# Adjusting biaxial strain in the (11-20) plane to reach a target mean nearest-neighbour distance for AlGaB3N5 (R3m)

Search over biaxial strain in the (11-20) plane for AlGaB3N5 (R3m): the mean nearest-neighbour distance should come to 1.6149 Å within 0.0010 Å. Calculations: PBEsol, VASP. Only the settings -1.5, -0.75, 0, +0.75 and +1.5 % are open for runs.

At -1.5 % the calculation gives 1.6071 Å. Current value: too low. It is known that stretching a crystal usually moves its atoms apart. This points to -0.75 % as the next setting, and it gives 1.6154 Å.

That lies close enough to the target of 1.6149 Å, and the search stops here after two runs. An interpolation between runs gives about -0.795 % for exactly 1.6149 Å.